**Tuning the Fermi velocity of ZrHfN2 (P4/mmm) by biaxial strain in the (001) plane**

Looking for the biaxial strain in the (001) plane that gives ZrHfN2 (P4/mmm) a Fermi velocity of 10.37 ×10⁵ m/s (within 0.02 ×10⁵ m/s). Using LDA in GPAW 26.7.0. We can compute at -3, -2, -1 and 0 % and at no other settings.

Run 1, at −2 %, gives 10.49 ×10⁵ m/s. Over the target. A second setting is needed, −3 %. Result is 10.51 ×10⁵ m/s. Wrong way. Tried the other side, at −1 %: 10.43 ×10⁵ m/s. A line through the last two points hits the target near +0.5 %. Closest option is 0 %. Got 10.34 ×10⁵ m/s. Target 10.37 ×10⁵ m/s sits between −1 % and 0 %. No available setting in between. Neither result is within the tolerance. Closest: 0 %, 10.34 ×10⁵ m/s. Straight-line estimate for the target: about −0.3 %.